The task is to find, among 12 crystals of space group Amm2, a crystal with a density of 9.5 g/cm³, to within 0.3 g/cm³. Each candidate is calculated separately with r2SCAN in the unnamed code. Each candidate's mean atomic mass is already available. The table lists it.

\begin{tabular}{lr}
\hline
candidate & mean atomic mass (u) \\
\hline
Nb2VCN2 & 46 \\
TiNb2CN2 & 46 \\
ZrHf3O8 & 63 \\
Nb2WCN2 & 68 \\
TiAl4Co & 36 \\
TaMoSi2Ge2 & 80 \\
WMoSi2Ge2 & 80 \\
Sr2CaV2O7 & 36 \\
TaNb2CN2 & 68 \\
BaTiO3 & 47 \\
SrCa5V4O14 & 30 \\
TaNbN2 & 75 \\
\hline
\end{tabular}

Earlier results for crystals of space group Amm2 show that those with a higher mean atomic mass mostly have a higher density. This guides the choice of the next candidate.

The search begins with Nb2WCN2, which gives 10.6 g/cm³. This is too high, so the next candidate has a lower mean atomic mass: ZrHf3O8, with 63 u. It gives 9.4 g/cm³. This is the crystal the search was looking for.